# Which share of In replaced by Al gives In8Sb3As2P3 (Pm) the shear modulus I wanted

To find the share of In replaced by Al that brings the shear modulus of In8Sb3As2P3 (Pm) to 24.2 GPa (within 0.5 GPa), I ran a series of PET-OMAD-S calculations in UPET 0.3.1. The only settings I can do runs at are 12.5, 62.5, 87.5 and 100 %.

I started at 100 % and got 33.7 GPa. With the first run placed at one end of the range of settings and its result too high, all remaining candidates lie on a single side. Among them, 62.5 % comes next, and it gives 28.0 GPa. The change was in the right direction, just too small, so the next run was at 12.5 %, which gives 24.3 GPa. With 24.3 GPa at 12.5 %, the target of 24.2 GPa is met after three runs.